## Finding the strain along [100] under uniaxial stress at which ZnBe3O4 (Amm2) reaches a target mean nearest-neighbour distance

At which strain along [100] under uniaxial stress does the mean nearest-neighbour distance of ZnBe3O4 (Amm2) reach 1.6447 Å, within 0.0005 Å? This section answers the question with PET-OMAD-S+D3(BJ) calculations in UPET 0.3.1. Calculations are available only at -2.25, -1.5, -0.75 and 0 %.

The initial run is made at −2.25 % and gives 1.6416 Å. It is known that stretching a crystal usually moves its atoms apart. Given a result that is too low, the search continued with −0.75 %, which gave 1.6480 Å.

A straight line through the previous two results crosses the target at about −1.52 %. Taking the nearest available setting, −1.5 %, yields 1.6447 Å. The result is close enough to 1.6447 Å to lie within the tolerance, so the search stops here.